Search for the pressure that gives WSe2 (P6_3/mmc) the wanted band gap

Using the unnamed code with PBE+D3(BJ), a series of runs for WSe2 (P6_3/mmc) was made to locate the pressure that gives a band gap of 0.852 eV to within 0.007 eV. Runs are restricted to 0, 0.5, 1, 1.5 and 2 GPa.

A value of 0.870 eV is obtained in the first run, at 0 GPa. The first run was made at one end of the available range, and its result was too high. Only settings on one side of it therefore remain, and the next run uses 0.5 GPa, which gives 0.837 eV. For the neighbouring settings 0 GPa and 0.5 GPa, the results lie on either side of 0.852 eV, yet neither is close enough. The search therefore ends without a match. The nearest result, 0.837 eV, belongs to 0.5 GPa, and a linear estimate puts the target at about 0.27 GPa.